## Screening crystals that contain lithium for a target reflectance at 589 nm

Which of 10 crystals that contain lithium has a reflectance at 589 nm of 17.73 %, within 0.60 %? The reflectance at 589 nm is calculated for one candidate at a time with PBEsol in VASP. For each candidate, the minimum direct gap has already been calculated. These values are as follows.

```
candidate         minimum direct gap (eV)
LiAlO2 (R3m)                         2.00
LiO (P4_2/mnm)                       3.48
Li2AlGaSe4 (I-4)                     2.50
Li3TaO4 (I-43m)                      4.37
Li8GeSnO8 (Amm2)                     3.21
Li3BiO4 (I-43m)                      1.20
LiVO3 (R-3)                          2.60
LiNbO3 (P4mm)                        2.60
Li3NbO4 (I-43m)                      3.95
Li2TaBiO6 (R3)                       1.79
```

The selection is guided by a trend seen in earlier results for crystals that contain lithium: those with a larger minimum direct gap tend to have a lower reflectance at 589 nm.

Li3TaO4 is calculated first. Its reflectance at 589 nm is 13.14 %. The value lies below the target. Moving to a smaller minimum direct gap, the next choice is Li3NbO4 (minimum direct gap: 3.95 eV), with the result 14.61 %. On a linear estimate from the last two results, a minimum direct gap of roughly 3.06 eV is required. The nearest remaining candidate is Li8GeSnO8, at 3.21 eV, which yields 9.55 %. Against expectation, Li8GeSnO8 gives a value further from the target. Minimum direct gap evidently does not decide the outcome alone, and the search proceeds. Since the value falls short of the target, the next candidate has a smaller minimum direct gap. This is LiAlO2 (2.00 eV), which yields 9.58 %. Since the value falls short of the target, the next candidate has a smaller minimum direct gap. This is Li3BiO4 (1.20 eV), which yields 17.94 %. This crystal therefore meets the requirement, and the search concludes after five runs.